Using PET-OMat-S+D3(BJ) in UPET, we searched for the biaxial strain in the (0001) plane that brings the density of Mo4Te4Se3S (P3m1) to 7.55 g/cm³, with a tolerance of 0.02 g/cm³. Only the settings -1.6, -0.8, 0, +0.8 and +1.6 % were available for runs, and no values between them have been computed.

At -1.6 %, the first calculation returned 7.64 g/cm³. The value obtained so far was too high, and since stretching a crystal usually lowers its density, the search moved to -0.8 %, which gave 7.55 g/cm³. This lies within the tolerance, so the search ended here after two runs.